Density of GaInO3 (I4/mcm) as a function of pressure

We asked at which pressure the density of GaInO3 (I4/mcm) reaches 7.397 g/cm³, to within 0.020 g/cm³, and answered this with PBEsol calculations in VASP 6.6.1. The setting can take only the values 0, 3, 6, 9 and 12 GPa, and no other values were available for the calculations.

The first run, at 3 GPa, gives 7.269 g/cm³.

Our value is too low. We know that pressure raises the density, so the next setting to try is 6 GPa, and it yields 7.391 g/cm³.

This is within the tolerance, so the search is complete.